This search covers 14 crystals that contain lead. The target is a band gap of 2.72 eV, within 0.10 eV, and each candidate gets its own LAK run in VASP. Before the calculations, the structures were relaxed with PBE. For all candidates, the mean atomic mass is known in advance:

| candidate | mean atomic mass (u) |
|---|---|
| SrPbS2O6 (Pm) | 45.5 |
| BaTi2PbO6 (Pmm2) | 53.6 |
| CdPbTeSe (R3m) | 131.5 |
| MgMoPb2O6 (I4/m) | 63.1 |
| CdPb3Se4 (R-3m) | 131.2 |
| SnPb3 (Fm-3m) | 185.1 |
| NbPb2SbO6 (Amm2) | 72.5 |
| TiSnPb2O6 (R3m) | 67.7 |
| ZrPbSbN (P3m1) | 108.5 |
| MgTa2PbN4 (I-4m2) | 81.2 |
| SnPb2S3 (P-3m1) | 104.9 |
| Pb3TeSe2 (C2/m) | 151.2 |
| ZrNbPb2O6 (Fm-3m) | 69.5 |
| BaV2PbSe6 (P-6m2) | 92.0 |

For crystals that contain lead, those with a higher mean atomic mass mostly have a smaller band gap. We use this to choose the next candidate.

1. The search begins with SrPbS2O6. The result is 4.16 eV.
2. Above target. MgTa2PbN4 has a higher mean atomic mass, 81.2 u, and gives 0.00 eV.
3. A straight line through the last two results puts the target at a mean atomic mass of about 57.9 u. Of the remaining crystals, BaTi2PbO6 comes nearest (53.6 u). It gives 2.70 eV.

That matches 2.72 eV. The search ends after three runs.